Let's find the biaxial strain in the (0001) plane at which the mean nearest-neighbour distance of MgCdTe2 (P3m1) hits 2.793 Å, within 0.001 Å. We use UPET with PET-MAD-S 1.6 for each run. The settings we can run are -1.6, -0.8, 0, +0.8 and +1.6 %, and those are the only ones available to us.

We begin at 0 %, which gives 2.808 Å. The result is too high. It helps to recall that stretching a crystal usually moves its atoms apart. Following that, we try -1.6 %, which gives 2.793 Å. Close enough, so no further runs are needed.